The aim was to find the thickness of a film with (010) faces at which the mean nearest-neighbour distance of WP2 (Cmc2_1) reached 2.2861 Å, within 0.0007 Å. Calculations with PBE in Quantum ESPRESSO were used to answer this. The set of settings at which runs could be made was restricted to 5.6, 11.2, 16.8 and 22.4 Å.

A first calculation was made at 11.2 Å. The result was 2.2909 Å. Being too high, the first result alone did not indicate which way to move. A second run at 5.6 Å gave 2.3184 Å.

Since the last change went in the wrong direction, the next run was placed at 22.4 Å instead. It gave 2.2862 Å. This met the tolerance, and no further runs were needed. In total, three runs were made.